Among 13 crystals of space group P1, one with a band gap of 2.1 eV is sought, within 0.1 eV. The band gap comes from r2SCAN runs in the unnamed code, one candidate after the other. Before these calculations, each structure was relaxed with PBEsol. Known mean atomic mass of the candidates:

```
candidate    mean atomic mass (u)
Ni4BiAs3P4                     66
Mg2In3Cd3                      91
Zn10TeSe3S6                    61
Ti2NbVO8                       31
Ge2Se3S                        69
In4B2As5P                      74
LuScSiGeO7                     39
MgZnIn3Cd3                     96
Ni4Bi3AsP4                     88
Si8GeSn3                       54
Zn4AsPH2O10                    29
Ge2SnTe2Se                    100
TaNb3O10                       44
```

In earlier results for crystals of space group P1, mean atomic mass and band gap mostly move in opposite directions. A candidate with a higher mean atomic mass is therefore expected to have a smaller band gap. Zn4AsPH2O10 comes first. Its band gap is 3.4 eV. Since the value is too high, TaNb3O10 is tried next for its higher mean atomic mass of 44 u. It gives 3.1 eV. By a straight line through the two latest results, the target lies near a mean atomic mass of 94 u. MgZnIn3Cd3, at 96 u, is nearest and gives 0.0 eV. A linear estimate from the last two results gives a mean atomic mass of about 61 u. The closest remaining candidate is Zn10TeSe3S6, with 61 u. It gives 2.3 eV. The last two results, joined by a straight line, reach the target at a mean atomic mass of about 64 u. Of those left, Ni4BiAs3P4 (66 u) is closest. It gives 0.0 eV. The search for 2.1 eV ends without a match. Results so far and the search rule point to a mean atomic mass between 61 u and 66 u. None of the remaining candidates lies there. Of all five runs, the one for Zn10TeSe3S6 came closest, at 2.3 eV.